The aim here is to find the pressure that gives Na3CuI4 (R-3m) a lattice parameter c of 44.34 Å within 0.07 Å. All calculations were done with PBE in SIESTA 5.4.2. Only 0, 0.5, 1, 1.5 and 2 GPa can be used as settings.

A first run at 1 GPa results in 43.84 Å. I found the value to be too low. As pressure usually shortens the lattice parameters, the next setting to try was 0.5 GPa, and it gave 44.15 Å. A linear estimate from the last two points gives about 0.19 GPa, so I chose the nearest available setting, 0 GPa. This yields 44.51 Å. No available setting meets the tolerance. The target of 44.34 Å lies between the results for 0 GPa and 0.5 GPa, which are neighbouring settings, but neither is close enough. The closer of the two is 0 GPa, with 44.51 Å. A straight line between the two results reaches the target at about 0.24 GPa.

I summarize every run from this section in the following table, in the order in which it was made.

```json
[
  {"pressure (GPa)": 1, "c (Å)": 43.84},
  {"pressure (GPa)": 0.5, "c (Å)": 44.15},
  {"pressure (GPa)": 0, "c (Å)": 44.51}
]
```